# Finding a crystal with a target maximum zone-centre phonon frequency without LO shift among crystals of two elements

The task is to pick out, from 11 crystals of two elements, one that has a maximum zone-centre phonon frequency without LO shift of 207 cm⁻¹ within 20 cm⁻¹. We calculate the maximum zone-centre phonon frequency without LO shift for a single candidate at a time with PET-OMAD-S, run in UPET. The table below lists the mean nearest-neighbour distance of all candidates, taken from calculations done earlier.

```
candidate     structure  mean nearest-neighbour distance (Å)
Na2S       antifluorite                                2.818
Cu2Au         CdI2 type                                2.548
LaP           rock salt                                2.997
Si5Ge3            P-4m2                                2.381
W6C5               C2/m                                2.142
Mo2C          CdI2 type                                2.100
Si3P4             I-43d                                2.261
AlMo3             Pm-3n                                2.532
NbMo3              R-3m                                2.736
MgN2             I4/mmm                                1.563
Si5C              I-4m2                                2.159
```

Earlier work on crystals of two elements shows a trend that helps here, since a larger mean nearest-neighbour distance tends to come with a lower maximum zone-centre phonon frequency without LO shift. Following this trend, we can pick the next candidate more sensibly.

To get started, we calculate AlMo3 and obtain 351 cm⁻¹. The result is too high. Following our rule, we turn to NbMo3, which has a larger mean nearest-neighbour distance of 2.736 Å, and obtain 259 cm⁻¹. From a linear estimate based on the last two results, the target lies at a mean nearest-neighbour distance of about 2.851 Å. Among those left, Na2S is nearest (2.818 Å) and gives 199 cm⁻¹. That is close enough to 207 cm⁻¹, which makes this crystal the one we wanted. We needed three runs to find it.